Dependence of the shear modulus of TiB2 (P6/mmm) on share of Ti replaced by Zr

The task is to locate the share of Ti replaced by Zr for which the shear modulus of TiB2 (P6/mmm) equals 270.27 GPa, with a tolerance of 1.00 GPa. All runs use PBEsol in VASP. Calculations are available only at 0, 33.3, 66.7 and 100 %, so the question can be answered only for these settings.

A first calculation is made at 33.3 % and gives 252.66 GPa. With the result below the target and no direction yet known, a second run at 66.7 % is needed. It gives 243.94 GPa. Since the last step moved away from the target, the search turns to the other side, to 0 %, which gives 269.63 GPa. The result is close enough to the target value of 270.27 GPa, so the search ends after three runs.